We look for a crystal with a maximum atomic spin moment of 3.726 μB, give or take 0.100 μB, among 8 films that contain gold. Each candidate is calculated in turn with LDA in SIESTA 5.4.2. The crystal structures had been relaxed with PBEsol before these calculations.

From earlier calculations, the density of states near the Fermi level of each candidate is already known. The values are listed below.

| candidate | crystal structure | film | DOS within 0.2 eV of the Fermi level (states/eV per atom) |
|---|---|---|---|
| Ti3Au2Pt(110) | – | 7 Å, Pt at the surface | 1.34 |
| Ti3Au2Pd(110) | – | 7 Å, Pd at the surface | 1.37 |
| MnAu4(110) | I4/m | 13.6 Å | 0.41 |
| Mn2Au5(100) | C2/m | 4.5 Å | 0.48 |
| Ti3CuAu2(110) | – | 7 Å, Cu at the surface | 1.38 |
| TiAu(110) | – | 7 Å, Au at the surface | 1.34 |
| NiAgAu(0001) | – | 14 Å, Ni at the surface | 1.31 |
| MnZn2Au(110) | P4/mmm | 3.9 Å | 0.65 |

In films that contain gold, as earlier results show, the maximum atomic spin moment mostly decreases as the density of states near the Fermi level becomes higher. This served as our guide in the search. We start with Ti3Au2Pt(110), which gives 0.281 μB. The last result falls short, so we go to MnAu4(110), where the density of states near the Fermi level is lower (0.41 states/eV per atom). The calculation gives 3.931 μB. The next candidate is chosen with a straight line through the last two results, which meets the target at a density of states near the Fermi level of about 0.46 states/eV per atom. This is closest to Mn2Au5(100) (0.48 states/eV per atom), which gives 4.144 μB. Here the result for Mn2Au5(100) went against the trend in density of states near the Fermi level, moving away from the target. We take this into account and continue. Since the value is too high, the next choice is MnZn2Au(110), with a higher density of states near the Fermi level of 0.65 states/eV per atom. Its result is 3.675 μB. That matches the target of 3.726 μB, and the search stops after four runs.